# Tuning the minimum direct gap of MgO (rock salt) by pressure

The aim is to find the pressure at which MgO (rock salt) has a minimum direct gap of 7.31 eV to within 0.03 eV. Each run is a PBE0@PBE calculation in GPAW. Before these calculations, the structures were relaxed with r2SCAN. Runs are restricted to 0, 3, 6 and 9 GPa, with no intermediate settings possible.

A first calculation at 6 GPa returns 7.68 eV. The result is above the target. A run at 9 GPa shows which way to move, giving 7.86 eV. The last two runs, joined by a straight line, point to about -0.2 GPa. At 0 GPa, the nearest setting available, the result is 7.32 eV. The value of 7.32 eV at 0 GPa is within tolerance, so the search stops after three runs.